We look among 8 crystals that contain fluorine for one with a minimum direct gap of 11.123 eV, within 0.400 eV. The minimum direct gap is calculated for one candidate at a time, with mTASK in VASP. All geometries had been optimized with r2SCAN before this work.

We already know the mean atomic mass of all candidates. The table shows it.

```
candidate	mean atomic mass (u)
Sc2In2Sb3F3 (C2)	74.18
Sr2CdSe2F2 (P-4m2)	69.08
Li2PbF6 (P321)	37.23
Sc2In2P3F3 (C2)	46.95
Ba2CdSe2F2 (P-4m2)	83.29
Ca2CdSe2F2 (P-4m2)	55.50
CaF2 (fluorite)	26.02
CaF2 (Pnnm)	26.02
```

This trend holds for crystals that contain fluorine in earlier results: a higher mean atomic mass mostly means a smaller minimum direct gap. It guides the next choice.

1. A first calculation, for Sr2CdSe2F2, gives 3.765 eV.
2. Since this is too low, a crystal with a lower mean atomic mass is taken next: CaF2 (fluorite), with a mean atomic mass of 26.02 u, which gives 11.316 eV.

The result is close enough to 11.123 eV, so this is the crystal looked for.